**Finding the share of Ga replaced by In that gives Ga3AsP2 (Cmc2_1) a desired effective hole mass**

This section seeks the share of Ga replaced by In at which Ga3AsP2 (Cmc2_1) attains an effective hole mass of 0.176 mₑ, to within 0.005 mₑ, using r2SCAN as implemented in GPAW 26.7.0. The geometries were not relaxed anew here, but taken from an earlier relaxation with PBEsol. Calculations are available only at 16.7, 66.7, 83.3 and 100 %, so the answer can be given only in terms of these settings.

The search begins at 16.7 %, where the calculation yields 0.260 mₑ. With the first run at one end of the range producing a value that was too high, only settings lying on one side were left to examine. Of these, 83.3 % came next, and the result was 0.173 mₑ.

Since this agrees with the target of 0.176 mₑ within the tolerance, no further runs are needed. By interpolation between the runs, a value of exactly 0.176 mₑ corresponds to a setting of about 81.0 %.